At which strain along [001] under uniaxial stress does the band gap of CaCdAsI (Pmm2) reach 0.992 eV, within 0.005 eV? We answer this with PBEsol calculations in VASP. Calculations exist for 0, +1, +2 and +3 % and for no other settings.

The first run, at 0 %, gives 1.025 eV.

After a first run at the end of the range that came out too high, only one direction is left. +2 % gives 0.963 eV.

A straight line through the last two points gives about +1.1 %. The nearest available setting is +1 %. It yields 0.994 eV.

This is within the tolerance, so the search ends.